### Which pressure brings PbF2 (fluorite) to the wanted elastic constant C12?

At which pressure does the elastic constant C12 of PbF2 (fluorite) come to 85 GPa, within 3 GPa? We run PBEsol calculations in VASP 6.6.1 to find out. We restrict the search to 5, 10, 15 and 20 GPa, since the setup allows runs at these settings only.

Our first run uses 10 GPa and returns 107 GPa. Too high so far. To learn which way to go, we add a run at 20 GPa, which gives 152 GPa.

A straight line through the last two runs reaches the target at about 5.1 GPa. The nearest available setting is 5 GPa, and it gives 84 GPa. The result matches 85 GPa within the tolerance, and the search stops after three runs.